Finding the right biaxial strain in the (001) plane for a chosen minimum direct gap in In6PtGe2O9 (Fm-3m)

The goal is a minimum direct gap of 1.498 eV for In6PtGe2O9 (Fm-3m), give or take 0.007 eV. The question is what biaxial strain in the (001) plane gets there. We use PBE calculations in CP2K 2026.2 to find out. Runs were possible at a fixed set of settings only. These were 0, +0.5, +1 and +1.5 %.

The first run is at +0.5 %. It gives 1.482 eV.

The result is below the target. We need a second point to learn the direction. At +1 %, we get 1.445 eV.

The step took us further from the target. So we turn around and try 0 %. It yields 1.519 eV.

So the search stops here. The results for 0 % and +0.5 %, which are neighbours, enclose 1.498 eV. Still, neither is within the tolerance. The closer result belongs to +0.5 %: 1.482 eV. A straight line between the two would meet the target at about +0.28 %.